The search covers 14 films with (110) faces, looking for an ionisation energy of 4.6 eV with a tolerance of 0.1 eV. Each candidate is calculated separately with LDA in GPAW. All structures were first relaxed with PBE and then used for these calculations.

Earlier calculations give the band gap of each candidate, listed in the table below.

| candidate | crystal structure | film | band gap (eV) |
|---|---|---|---|
| Al3As2P(110) | – | 12 Å, P at the surface | 1.0 |
| AlN(110) | zinc blende | 9.3 Å | 2.6 |
| SnPbO2(110) | Imma | 7.9 Å | 1.4 |
| GeSn(110) | zinc blende | 11.0 Å, H-capped | 0.2 |
| Pb5Se3S2(110) | C2/m | 12.3 Å | 0.8 |
| BN(110) | – | 9 Å, B at the surface | 2.1 |
| ZnSe(110) | zinc blende | 18.3 Å | 1.3 |
| ZnGeP2(110) | I-42d | 3.9 Å | 1.3 |
| HfSiO4(110) | I4_1/amd | 7.0 Å | 4.0 |
| Al2B5N7(110) | – | 9 Å, Al at the surface | 0.2 |
| SiGe(110) | zinc blende | 9.9 Å, H-capped | 1.1 |
| CdS(110) | zinc blende | 6.3 Å | 1.6 |
| Na2Te(110) | antifluorite | 7.8 Å | 1.7 |
| SiSe2(110) | I-42d | 6.3 Å | 1.8 |

For films with (110) faces, earlier results link a larger band gap with a higher ionisation energy in most cases, which indicates where to look next.

1. HfSiO4(110) comes first and gives 8.1 eV.
2. With the result above the target, the search moves to a smaller band gap and takes SiGe(110) (1.1 eV), which gives 4.5 eV.

With this result the crystal sought is found, and no further candidates are examined.